Density of ZnPb2TeS2 (I4mm) as a function of pressure

At which pressure does the density of ZnPb2TeS2 (I4mm) reach 7.61 g/cm³, within 0.04 g/cm³? This is determined by calculations with PET-OMAD-S in UPET 0.3.1. No settings other than 0, 1.5, 3, 4.5 and 6 GPa were considered in the calculations.

A first run is made at 0 GPa. It gives 6.77 g/cm³.

The next run used 1.5 GPa, which gave 7.00 g/cm³. This setting was chosen on the side indicated by physics, since pressure raises the density and the preceding value was too low.

The target is estimated at about 5.5 GPa by a straight line through the two latest runs. The nearest setting that can be used is 6 GPa, and it gives 7.58 g/cm³.

The target 7.61 g/cm³ is thereby reached within the tolerance, and no further runs were made.